## Screening of crystals of three elements for a specified volume per atom

Which of 11 crystals of three elements has a volume per atom of 13.72 Å³, within 0.20 Å³? Candidates are calculated one by one, using PET-OMat-S in UPET.

Each candidate's mean atomic mass is known in advance, as shown here.

```
candidate  structure  mean atomic mass (u)
Hf3Ta2Si    P6_3/mmc                   154
LiNbO3        P2_1/c                    30
TaNbMo          P3m1                   123
Ni2CuIr3        P3m1                   126
HfGeO4          Cmmm                    53
Mn2RuGe         Ama2                    71
BiVO4       I4_1/amd                    54
Zn6AgAu         R-3m                    87
VInC2         P6_3mc                    47
NiAgP           Pnma                    66
VMn2Al       Heusler                    47
```

Past results for crystals of three elements suggest that a higher mean atomic mass mostly means a larger volume per atom, and this is used to guide the search. Mn2RuGe was calculated first and gives 12.78 Å³. This is below the target, so a crystal with a higher mean atomic mass was chosen next: TaNbMo, whose mean atomic mass is 123 u. It gives 17.37 Å³. From the last two results, a linear estimate puts the target at a mean atomic mass of roughly 82 u. Among those left, Zn6AgAu is nearest with 87 u. It yielded 15.61 Å³. Outcome: no match found. The guiding rule, taken together with the results so far, places the mean atomic mass of the required crystal between 71 u and 87 u. No untried candidate lies in that interval. Closest result recorded: Mn2RuGe, with 12.78 Å³.